Which of the crystals of three elements has the volume per atom I was after

To find which of 13 crystals of three elements reaches a volume per atom of 19.58 Å³ (within 0.50 Å³), I ran CHGNet 0.3.0 in the chgnet package on one candidate after another.

For each candidate I already had the mean atomic mass, shown in this table.

```
candidate  structure  mean atomic mass (u)
TiWO5           Amm2                  44.5
TiVO3            R3c                  29.4
NbFeO4          Cmmm                  35.5
TiSiC2        P6_3mc                  25.0
AlInP2         P-4m2                  50.9
LiNbO3           R-3                  29.6
In2CdF4       I4/mmm                  59.7
AlCuSe2        I-42d                  62.1
Nb5MoN6        P-6m2                  53.7
WGeO5           Pmma                  48.1
Ga4SbN3        P-43m                  55.3
TaNb3O8         C2/m                  49.0
Be3CdO4           Pm                  25.4
```

I chose the next candidate using a trend from earlier results: for crystals of three elements, a higher mean atomic mass mostly means a larger volume per atom.

I started with TaNb3O8, which gives 12.14 Å³. To bring the value up, AlCuSe2 is chosen for its higher mean atomic mass (62.1 u). Result: 22.25 Å³. A straight line through the last two results puts the target at a mean atomic mass of about 58.6 u. Of the candidates left, In2CdF4 comes nearest with 59.7 u, and it gives 19.28 Å³. This is the one, and the search ends here.